**Crystals that contain yttrium with a target Debye temperature: a computational search**

Among 12 crystals that contain yttrium, we seek one with a Debye temperature of 406.46 K within 20.00 K. The Debye temperature is calculated for one candidate at a time with PBEsol in the unnamed code. The following table gives the known mean atomic mass for all candidates.

```
candidate  structure  mean atomic mass (u)
Y2ScBN4           Cm                 36.20
YScSb         P4/nmm                 85.21
YSc3InN5         R3m                 40.86
Y3Sb2S         P-3m1                 90.38
Y2TaP3O         Immm                 66.81
LuYAl2O6        Imm2                 41.38
Y4InAgHg2       R-3m                122.44
HoY3N4         Pm-3m                 60.96
Y2O3           P-3m1                 45.16
Y2CdSiO6         R-3                 41.43
Y2O3           P-4m2                 45.16
Y2Se3          P-3m1                 82.95
```

Earlier results for crystals that contain yttrium show that those with a higher mean atomic mass mostly have a lower Debye temperature. This tendency guides the choice of candidates.

For the first candidate, Y2Se3, the calculation yields 188.38 K. With the result too low, Y2O3 (P-3m1) is selected for its lower mean atomic mass (45.16 u). Its calculated value is 425.88 K. Its result meets the target of 406.46 K, so this is the crystal that was looked for.